### Searching films with (110) faces for a set ionisation energy

We searched 11 films with (110) faces for an ionisation energy of 7.91 eV within 0.20 eV, running HSE06@PBE in GPAW on one candidate at a time. All structures had first been relaxed with PBE.

From earlier calculations, the candidates had the following values of band gap:

| candidate | crystal structure | film | band gap (eV) |
|---|---|---|---|
| NaLaO2(110) | – | 8 Å, La at the surface | 3.0 |
| ZnSe(110) | zinc blende | 10.1 Å | 2.7 |
| MgSe(110) | rock salt | 5.8 Å | 1.0 |
| NbNO(110) | I4_1md | 9.7 Å | 3.0 |
| RbNaHI(110) | P4mm | 9.2 Å | 4.1 |
| TaAlO4(110) | C2/m | 3.6 Å | 6.0 |
| KCl(110) | CsCl type | 10.8 Å | 5.5 |
| In3SbP2(110) | – | 13 Å, Sb at the surface | 0.9 |
| CdF2(110) | fluorite | 7.7 Å | 4.9 |
| SiC(110) | zinc blende | 12.4 Å, H-capped | 2.8 |
| CsI(110) | CsCl type | 13.2 Å | 4.2 |

Earlier results for films with (110) faces showed that those with a larger band gap mostly had a higher ionisation energy, and this guided the choice.

First, NaLaO2(110) was calculated and gave 4.43 eV.

Too low: the next choice was TaAlO4(110), whose band gap was larger at 6.0 eV. The result was 8.57 eV.

A straight line through the last two results put the target at a band gap of about 5.5 eV. Of those left, KCl(110) came nearest, at 5.5 eV, and gave 6.58 eV.

The search closed after three runs without a result. Judged by the values obtained and the rule guiding the search, the band gap sought lay between 5.5 eV and 6.0 eV. None of the candidates not yet computed fell within those limits. The closest value was 8.57 eV, for TaAlO4(110).